The question for this part of the work was at what thickness of a film with (11-20) faces the work function of InAg2 (R3m) comes to 4.405 eV, within 0.006 eV. We answered it with LDA calculations in VASP 6.6.1. Our runs are restricted to 4.5, 6.1, 7.6 and 9.1 Å, which means any answer must come from among these points.

Our starting point was 7.6 Å, where the calculation gave 4.386 eV. That was lower than wanted, but one run could not show which way to go, so we probed at 4.5 Å as well and found 4.715 eV. The runs at 4.5 Å and 7.6 Å enclose the target, and a run at 6.1 Å, between the two, gave 4.402 eV. That is close enough to the target of 4.405 eV, and no further runs were needed.